# Tuning of the volume per atom of W3Mo2N5 (Cm) by biaxial strain in the (001) plane

Sought is the biaxial strain in the (001) plane at which W3Mo2N5 (Cm) has a volume per atom of 10.073 Å³, within 0.010 Å³. Calculations with PBEsol in VASP 6.6.1 are used. Runs are restricted to -1, -0.5, 0, +0.5 and +1 %, and no other settings can be used.

At 0 %, a value of 10.037 Å³ is obtained. It is known that stretching a crystal usually gives it more volume. With the current value too low, +0.5 % was therefore chosen next, and 10.093 Å³ was obtained. The target of 10.073 Å³ is bracketed by the adjacent settings 0 % and +0.5 %, neither of which is close enough. The best available result is therefore 10.093 Å³, from +0.5 %. A straight line between the two results reaches 10.073 Å³ at approximately +0.32 %.